The task is to find, among 10 crystals of space group P3m1 that contain selenium, a crystal whose band gap is 0.787 eV to within 0.030 eV. Candidates are computed one by one with PBE in FLEUR MaX-R8.1. The crystal structures had been relaxed beforehand with a different method, r2SCAN.

As a guide, the following table lists the mean atomic mass of each candidate, which is known beforehand.

```
candidate	mean atomic mass (u)
Ca3SiSe	45.46
Hg2TeSe	151.94
MgHg2Te2Se	126.61
HgCdSe2	117.74
ZnCdSeS	72.21
Cd2TeSe	107.85
Hg4Te2SeS	146.07
CdHgTeSe	129.89
MgCdHgSe3	95.70
Cd3HgSe2S2	94.99
```

For crystals of space group P3m1 that contain selenium, previous results suggest that the band gap is mostly smaller where the mean atomic mass is higher. The choice is guided by this. We calculate Hg4Te2SeS first and obtain 0.000 eV. To bring the value up, we pick ZnCdSeS, whose mean atomic mass of 72.21 u is lower. This yields 0.804 eV. The search is therefore over: this crystal meets the requirement.